Question: which of the 9 crystals that contain bismuth has a maximum zone-centre phonon frequency without LO shift of 559 cm⁻¹, within 20 cm⁻¹? The maximum zone-centre phonon frequency without LO shift is calculated with PET-OMat-S in UPET, one candidate at a time.

The table lists the mean nearest-neighbour distance of each candidate as obtained in earlier calculations.

| candidate | structure | mean nearest-neighbour distance (Å) |
|---|---|---|
| Mg2NbBiN4 | I-4m2 | 2.23 |
| AlGa3BiAs3 | Pm | 2.53 |
| SrBi2O6 | P-31m | 2.20 |
| SrTiNi2Bi2 | R3m | 2.62 |
| HgPbBi2 | P4/mmm | 3.38 |
| TiRuBi2O6 | R-3 | 2.08 |
| ThBi2 | P4/nmm | 3.28 |
| BiPSe4 | Cm | 2.46 |
| In5Ni2Ag2Bi | P3m1 | 2.80 |

Earlier results for crystals that contain bismuth show that those with a larger mean nearest-neighbour distance mostly have a lower maximum zone-centre phonon frequency without LO shift. This guides the choice among the candidates.

First candidate: HgPbBi2, with a maximum zone-centre phonon frequency without LO shift of 62 cm⁻¹.

Below the target, so the choice moves to a smaller mean nearest-neighbour distance. SrBi2O6 (2.20 Å) gives 546 cm⁻¹.

The result matches the target 559 cm⁻¹, so this is the crystal looked for. The search stops after two runs.